We search among 13 crystals of space group Pmm2 for one with a density of 8.0 g/cm³ within 0.2 g/cm³, computing one candidate after the other with PBEsol in VASP 6.6.1.

We start from the known mean atomic mass of all candidates:

```
candidate,mean atomic mass (u)
Y3SiGeF,64
Sc7GaN8,31
BaSrAl2Pt2,112
Nb2CuBiO6,55
ZrHfSi2,81
Ni12Sn3Sb,74
TaWMo2P4,85
GaCu6Si,60
MgGeCS,35
Co6Si5Ge,47
InAg3,110
Fe8Co4NiPd3,66
In3Ni3Sn2,95
```

Earlier results on crystals of space group Pmm2 guide the search. In that group, crystals whose mean atomic mass is higher mostly have a higher density.

The search begins with Y3SiGeF and obtains 4.7 g/cm³. Too low, so we turn to a higher mean atomic mass and pick In3Ni3Sn2 (95 u). The result is 8.0 g/cm³. That matches the target 8.0 g/cm³ within the tolerance, and the search stops at this crystal after two runs.